At what pressure does the mean nearest-neighbour distance of Si2GeN4 (Pm) reach 1.7402 Å, within 0.0020 Å? Calculations with PBE in Quantum ESPRESSO 7.5 are used to answer this. The available settings are limited to 0, 5, 10 and 20 GPa.

We start at 0 GPa, which gives 1.7641 Å. The value so far is too high. Since pressure usually brings the atoms closer together, the next setting is 10 GPa, which gives 1.7410 Å. This run is within the tolerance, and the search concludes after two runs.